The target was a band gap of 2.44 eV for Ga2O3 (C2/m), with a tolerance of 0.01 eV, and the setting to find was the biaxial strain in the (001) plane. All runs used RPBE in SIESTA 5.4.2. I used structures that had been relaxed beforehand with PBEsol. The set of settings open to calculation was -2.4, -1.6, -0.8 and 0 %, and nothing else.

Starting at -1.6 %, I got 2.55 eV. Too high, and one point was not enough to know the direction. A second run at 0 % gave 2.41 eV. Since the target fell between the values at -1.6 % and 0 %, I tried -0.8 %, which lies in between. That gave 2.48 eV. No setting hit the target. The results for -0.8 % and 0 %, which are neighbours among the available settings, bracketed 2.44 eV, but neither was within the tolerance. The closest was 0 % at 2.41 eV, and a straight line between the two results reaches the target at about -0.34 %.